### Point defects in crystals that contain tellurium: search by change in volume per atom

The task is to find, among 8 point defects in crystals that contain tellurium, one with a change in volume per atom within 0.1 % of -0.8 %. Each candidate requires a separate r2SCAN calculation in GPAW.

The table lists the distance to the site's neighbours of each candidate as obtained in earlier calculations.

| candidate | crystal structure | defect | mean distance to neighbours (Å) |
|---|---|---|---|
| Li8TeS3 | Pm-3m | Br-doped, cell of 48 atoms | 2.75 |
| Sn4Te2SeS5 | Cm | 25% I | 3.20 |
| Zn6Te5Se | P31m | 16.7% In | 2.91 |
| PtBiTe | P2_13 | 12.5% W | 2.53 |
| In2TeSe | R-3m | 25% P | 2.83 |
| Hg4Te3Se | P-43m | 16.7% Sb | 2.73 |
| Zn4Cd4Te5Se3 | Pm | 25% Ga | 2.76 |
| ZnTe | zinc blende | Ge-doped, cell of 32 atoms | 2.44 |

Earlier results for point defects in crystals that contain tellurium show that those with a larger distance to the site's neighbours mostly have a larger change in volume per atom. This guides the choice of the next candidate.

Calculation begins with Zn6Te5Se with 16.7% In, which gives 6.2 %. The value is above the target, which calls for a smaller distance to the site's neighbours. Ge-doped ZnTe, at 2.44 Å, gives -1.3 %. A linear estimate gives about 2.47 Å for the distance to the site's neighbours required. Among the candidates not yet calculated, PtBiTe with 12.5% W is closest at 2.53 Å. Its result is -0.8 %. With -0.8 %, PtBiTe with 12.5% W meets the target of -0.8 % after three runs.